We search for the strain along [010] under uniaxial stress that brings the density of W3MoSe6S2 (Pm) to 8.292 g/cm³ ± 0.010 g/cm³, using PBE+D3(BJ) in VASP. Calculations are available only at 0, +1.5, +3 and +4.5 %.

We start at 0 % and obtain 8.528 g/cm³. The search moves to +1.5 %, because the value is too high and stretching a crystal usually lowers its density. The result there is 8.447 g/cm³. A straight line through the two latest results crosses the target at roughly +4.4 %. With +4.5 % as the nearest available setting, the run gives 8.298 g/cm³. That matches the target of 8.292 g/cm³ within the tolerance, and the search stops here.